This search aimed to find the pressure that brings the density of NiAs (NiAs type) to 8.3 g/cm³, within 0.1 g/cm³. All runs used MACE-MPA-0 in MACE. Only the settings 0, 5, 10 and 15 GPa were available for the runs.

The search began at 0 GPa. The result was 7.6 g/cm³. Because pressure raises the density and the last result was too low, the next setting followed directly: 5 GPa. Its run gave 7.9 g/cm³. A linear estimate from the last two runs gave about 11.7 GPa. At 10 GPa, the nearest available setting, the result was 8.1 g/cm³. A straight line through the last two runs reached the target at about 15.0 GPa. The nearest available setting was 15 GPa, which gave 8.3 g/cm³. That result met the target of 8.3 g/cm³, and no further runs were made.